For TiO2 (Pnma) we seek the biaxial strain in the (010) plane that brings its band gap to 3.007 eV, allowing a tolerance of 0.006 eV. The calculations are run with PBEsol in Quantum ESPRESSO. The settings at which a run can be made are 0, +1.5, +3 and +4.5 %, and none besides.

A first calculation at +1.5 % yields 3.079 eV. We are above the target, but with only one point we cannot say which way to move. A run at 0 % gives 3.120 eV. The straight line through the last pair of points crosses the target at about +4.1 %, so the next run is at +4.5 %, the nearest setting. It yields 3.005 eV. This lies within the tolerance, so we are finished after three runs.